### Setting the minimum direct gap of Si2GeN4 (P2_1/m) through the choice of biaxial strain in the (010) plane

We seek the biaxial strain in the (010) plane at which the minimum direct gap of Si2GeN4 (P2_1/m) reaches 5.570 eV within 0.020 eV, using calculations with HSE06@PBE in GPAW 26.7.0. The structures had been relaxed with PBEsol before these calculations. Computations were restricted to -1, -0.5, 0, +0.5 and +1 %.

Starting at 0 %, the result is 5.384 eV. The result is below the target. To find the direction, a second run is made at +0.5 %, which gives 5.260 eV. The result moved away from the target, so the next run is at -1 % in the opposite direction. It gives 5.568 eV. The result matches the target of 5.570 eV within tolerance, and no further runs are needed.